For ZrWC2 (P-6m2), the biaxial strain in the (0001) plane is to be found at which the in-plane stress equals 6.297 GPa within 1.000 GPa. To this end, a series of calculations is performed in GPAW 26.7.0 with PBEsol. Runs were possible at -2, -1, +1 and +2 % only, and the discussion below is confined to these settings.

The search begins at -1 %, where the result is -6.363 GPa.

At +2 %, the calculation gives 11.190 GPa. This setting was selected because the preceding value was too low and because more stretching needs more tensile stress.

Drawing a straight line through the two most recent results, the target would be met at approximately +1.2 %. The calculation is therefore made at +1 %, the nearest available setting, and gives 5.790 GPa.

With this result, the target of 6.297 GPa is met within the tolerance, and the search concludes after three runs.